Which strain along [001] under uniaxial stress gives the target density for Ta3Si2Ge4 (C222)

The target was a density of 10.638 g/cm³ for Ta3Si2Ge4 (C222), with a tolerance of 0.010 g/cm³, and the setting to find was the strain along [001] under uniaxial stress. All runs used PET-MAD-S 1.6 in UPET. I was limited to runs at -2, -1, 0, +1 and +2 %, so no intermediate settings were tried.

Starting at 0 %, I got 10.695 g/cm³. The result so far was too high, and stretching a crystal usually lowers its density. That pointed to +1 % as the next setting, which gave 10.633 g/cm³.

With that run inside the tolerance, the search was complete after two runs. Between the runs, an interpolation put the exact value of 10.638 g/cm³ at around +0.92 %.